Among 15 crystals that contain magnesium, one with a shear modulus of 51.4 GPa, within 3.0 GPa, is wanted. The calculations are done with LDA in VASP, candidate by candidate.

For each candidate we already have the formation energy from previous calculations:

| candidate | formation energy (eV/atom) |
|---|---|
| Ca2MgO3 (P-3m1) | -3.252 |
| MgZnGe2As4 (I-4) | -0.172 |
| MgZn2CdO4 (P3m1) | -1.882 |
| Na2MgHg (P6_3/mmc) | -0.160 |
| Mg3ZnSe4 (P4/mmm) | -1.061 |
| Mg3ZnSe4 (P3m1) | -1.083 |
| Mg2SiGeN4 (Pc) | -1.210 |
| MgZn3Se4 (Pm-3m) | -0.612 |
| Mg2ZrSnO6 (P4/mmm) | -2.361 |
| MgSnO3 (R-3) | -2.488 |
| MgZnTe2 (P-4m2) | -0.595 |
| MgZnSe2 (P6_3mc) | -0.931 |
| Y3Mg2Tl (P-3m1) | -0.266 |
| Mg4Te3Se (P-43m) | -0.928 |
| Mg2Ni (I4/mcm) | -0.175 |

For crystals that contain magnesium, a higher formation energy has mostly gone together with a lower shear modulus in earlier results, and this helps us decide which candidate to try.

For Ca2MgO3, the first candidate, the calculated shear modulus is 89.7 GPa. Too high. The next choice is MgZn2CdO4, with a higher formation energy of -1.882 eV/atom, and it yields 32.5 GPa. From a linear estimate, a formation energy of about -2.335 eV/atom should hit the target. Of the remaining crystals, Mg2ZrSnO6 is closest at -2.361 eV/atom, and its result is 74.3 GPa. The search ends without finding the crystal. As the rule guiding the search and the results so far suggest, its formation energy should be between -2.361 eV/atom and -1.882 eV/atom. No candidate that has not yet been tried lies in this interval. Of the crystals computed, MgZn2CdO4 gave the closest value, 32.5 GPa.